### Finding the pressure that gives Cs2O (R-3m) its wanted volume per atom

This search targets a volume per atom of 29.39 Å³, within 0.30 Å³, for Cs2O (R-3m). The variable is the pressure, and PBEsol calculations in Quantum ESPRESSO supply each value. Only the settings 0, 1.5, 3 and 4.5 GPa enter the calculations, so the answer must come from among them.

The search starts at 0 GPa, where the result is 33.45 Å³. The value so far is too high. Since pressure lowers the volume per atom, the search moves to 1.5 GPa, which gives 29.36 Å³. This is within the tolerance of the target value, so the search ends. Between the runs, an interpolation places the exact value of 29.39 Å³ at about 1.49 GPa.